The task: find, among 10 crystals of space group Pmmm, a crystal whose maximum atomic spin moment comes within 0.07 μB of 4.24 μB. The unnamed code computes one candidate after the other with PBE. Each candidate's mean nearest-neighbour distance comes from earlier calculations and appears in the table below.

\begin{tabular}{lr}
\hline
candidate & mean nearest-neighbour distance (Å) \\
\hline
FeCoNi2Pd2Pt2 & 2.646 \\
TaMnB4 & 1.937 \\
MnFe2Ni5 & 2.497 \\
MnCoNiPd & 2.613 \\
Fe2Ni5Rh & 2.512 \\
Fe2CoNi5 & 2.488 \\
NbMnB4 & 1.937 \\
Cr3NiC4 & 2.034 \\
VMnB4 & 1.903 \\
MnCdTe2 & 2.979 \\
\hline
\end{tabular}

Earlier data on crystals of space group Pmmm suggest that the mean nearest-neighbour distance and the maximum atomic spin moment rise together: a larger mean nearest-neighbour distance mostly comes with a larger maximum atomic spin moment. The choice of candidates follows this.

MnFe2Ni5 goes first, with a maximum atomic spin moment of 3.16 μB.

Since the value lies below the target, we choose MnCdTe2 for its larger mean nearest-neighbour distance, 2.979 Å. Its result is 4.28 μB.

That matches the target of 4.24 μB, and the search ends after two runs.